# How the maximum zone-centre phonon frequency without LO shift of TaAl3 (I4/mmm) depends on biaxial strain in the (100) plane: status of the search

For TaAl3 (I4/mmm), I want to know at which biaxial strain in the (100) plane the maximum zone-centre phonon frequency without LO shift equals 366.95 cm⁻¹ to within 0.50 cm⁻¹. I run the unnamed code with HSE06 at a series of settings to find out. I can only run calculations at the following settings: -1.5, -1, -0.5 and 0 %.

I started at 0 %, which gives 364.24 cm⁻¹. First run: extreme setting, value too low. Remaining settings lie on one side. Run at −0.5 % gives 367.24 cm⁻¹. This result lies within the tolerance, and I ended the search at this point.